Crystals that contain calcium: search by band gap

Among 10 crystals that contain calcium, one with a band gap of 6.8 eV (tolerance 0.3 eV) is wanted. Candidates are calculated singly with PBEsol in the unnamed code. Earlier calculations give the following values of formation energy for the candidates.

```
candidate      structure  formation energy (eV/atom)
Ca2Ti2S3O3          Fmm2                       -2.38
Ca2Ti2SO5           Fmm2                       -2.95
Ca2V2S3O3           Fmm2                       -2.00
Ba2CaTi4PbO12       Fmm2                       -3.00
CaF2              rutile                       -3.89
SrCa5V4O14          Amm2                       -2.86
CaTiS3            I4/mcm                       -1.59
Sr2CaV2O7           Amm2                       -2.86
CaF2                Pnma                       -3.91
CaSO4               Cmcm                       -2.31
```

Previous results for crystals that contain calcium show formation energy and band gap moving in opposite directions in most cases, with a higher formation energy usually paired with a smaller band gap. This guides the selection. Starting with Sr2CaV2O7, we obtain a band gap of 0.0 eV. The result is below the target. We move to a lower formation energy and try CaF2 (Pnma) (-3.91 eV/atom), which gives 7.7 eV. Joining the last two results by a straight line gives a formation energy of about -3.79 eV/atom. CaF2 (rutile), with -3.89 eV/atom, is nearest among those left and yields 6.8 eV. This is the crystal the search was looking for.